## A crystal with the wanted transverse speed of sound among crystals of space group Cm

Goal: among 16 crystals of space group Cm, find one with a transverse speed of sound of 2.09 km/s (tolerance 0.09 km/s). Each candidate is calculated separately in MACE at the MACE-MPA-0 level.

The table below gives the volume per atom of the candidates as found in earlier calculations.

```
candidate      volume per atom (Å³)
La4S5O                         25.8
Lu2ScNbO7                      15.5
YAl3P3N                        19.8
HfTiTa2Si8                     14.9
Zr3Ti3MoN7                     10.9
Al2GaAs3                       23.5
Si4GeSn2PbO16                  10.1
Zn3CdHg2Se6                    27.1
LaScTa2Se8                     28.0
Zr3GeSn2                       21.9
AlGa3In2AsP5                   23.2
Si7Ge5                         21.5
MgSnS3                         22.7
Zr2Ti2SeS7                     22.5
YAs3O8                         11.5
La2SiGeO7                      15.6
```

Among crystals of space group Cm, a larger volume per atom mostly goes with a lower transverse speed of sound, according to earlier results. The choice follows this.

1. The first calculation, for Al2GaAs3, gives 2.90 km/s.
2. Since the value is too high, a crystal with a larger volume per atom is chosen next. This is LaScTa2Se8, with 28.0 Å³, and it gives 1.62 km/s.
3. Drawing a straight line through the two latest points gives a volume per atom of roughly 26.3 Å³. La4S5O, with 25.8 Å³, is nearest and yields 2.13 km/s.

It meets the target of 2.09 km/s. This is the crystal sought.